The maximum atomic spin moment of Nb6Co7 (R-3m) should reach 1.144 μB, within 0.030 μB. The biaxial strain in the (0001) plane needed for this is found by PBEsol calculations in VASP 6.6.1. Only the settings 0, +1, +2 and +3 % are accessible to the calculations.

Starting at 0 %, the result is 0.603 μB. With the value of the first run too low at the extreme setting, the search can proceed in one direction only. It continues with +1 %, giving 0.849 μB.

Fitting a straight line to the last two runs puts the target near +2.2 %. At +2 %, the nearest available setting, the result is 1.003 μB. The last two runs, joined by a straight line, point to about +2.9 %. The nearest setting, +3 %, gives 1.137 μB. This satisfies the target within tolerance, and the search ends.